## How we set the mean nearest-neighbour distance of ZrHf3CN3 (Pmm2) by changing the biaxial strain in the (001) plane

We wanted to find the biaxial strain in the (001) plane at which ZrHf3CN3 (Pmm2) had a mean nearest-neighbour distance of 2.228 Å, give or take 0.004 Å. For that we ran PBE in CP2K. Only the settings -3, -2, -1 and 0 % are admissible for the calculations.

To begin with we ran at 0 %, and the result was 2.267 Å.
Since stretching a crystal usually moves its atoms apart, and our value was too high, we went to −2 % next. It came out at 2.236 Å.
The last change helped but fell short, so the next run went further, at −3 %, and gave 2.215 Å.
We had bracketed 2.228 Å between the neighbouring settings −3 % and −2 %, but both results missed it by more than the tolerance. −2 % was the closer, with 2.236 Å. If we drew a straight line between the two, it met the target at around −2.4 %.